Selecting a crystal by estimated Vickers hardness from a set of crystals of two elements

In this exercise we search among 15 crystals of two elements for one whose estimated Vickers hardness is 40 GPa within 1 GPa. Each candidate is calculated in turn with rev-vdW-DF2 in CP2K. The mean nearest-neighbour distance of every candidate is already known from earlier calculations, and the values are collected in the following table.

\begin{tabular}{lrr}
\hline
candidate & structure & mean nearest-neighbour distance (Å) \\
\hline
GeSn & wurtzite & 2.694 \\
AlP & wurtzite & 2.379 \\
AlAs & zinc blende & 2.480 \\
InAs & zinc blende & 2.680 \\
BN & zinc blende & 1.569 \\
Si3N4 & I-43d & 1.755 \\
Sn3N4 & I-43d & 2.090 \\
GaAs & zinc blende & 2.492 \\
GaSb & zinc blende & 2.697 \\
BAs & zinc blende & 2.083 \\
SiC3 & P-4m2 & 1.697 \\
SnC3 & P-4m2 & 1.818 \\
SnC & zinc blende & 2.214 \\
InN & wurtzite & 2.188 \\
Ge3C & R3m & 2.156 \\
\hline
\end{tabular}

Earlier results for crystals of two elements show that mean nearest-neighbour distance and estimated Vickers hardness mostly move in opposite directions, so that a larger mean nearest-neighbour distance tends to go with a smaller value of estimated Vickers hardness. We use this to guide the choice among the candidates.

First we calculate BAs and obtain an estimated Vickers hardness of 19 GPa. The value lies below the target, so the next candidate should have a smaller mean nearest-neighbour distance. We take BN, with 1.569 Å, and obtain 57 GPa. Joining the last two results by a straight line, we expect the target near a mean nearest-neighbour distance of 1.799 Å. The closest remaining candidate is SnC3, at 1.818 Å, which yields 15 GPa. A straight line through the last two results puts the target at a mean nearest-neighbour distance of about 1.670 Å. Of the candidates left, SiC3 comes nearest with 1.697 Å, and it gives 40 GPa. We have therefore found the crystal we were looking for, after four runs in total.